## Which of the crystals that contain tin has the wanted elastic constant C11

The target was an elastic constant C11 of 226 GPa, within 9 GPa, and the candidates were 8 crystals that contain tin. I calculated them one at a time with LDA in SIESTA. For each candidate, the volume per atom from earlier calculations is shown in the table.

```
candidate         structure  volume per atom (Å³)
SnPbP2                  R3m                29.836
PbSnS2                 R-3m                24.470
SnPbC2                P-4m2                17.060
LiAgPtSn              F-43m                16.023
HfSnSe3S               P3m1                23.076
SrSnO3     cubic perovskite                13.218
TiSnPb2O6             Fm-3m                12.557
Si5Sn                  P3m1                21.930
```

I relied on a trend seen in earlier results for crystals that contain tin: a larger volume per atom mostly came with a lower elastic constant C11. First I calculated SrSnO3. Its elastic constant C11 was 341 GPa. The result was above the target, so the next candidate needed a larger volume per atom. I chose Si5Sn (21.930 Å³), which gave 143 GPa. Joining the last two results with a straight line gave about 18.278 Å³ for the volume per atom needed. I picked SnPbC2 (17.060 Å³), the nearest one left, and got 225 GPa. The result was within the tolerance, so the search among the crystals ended here after three runs.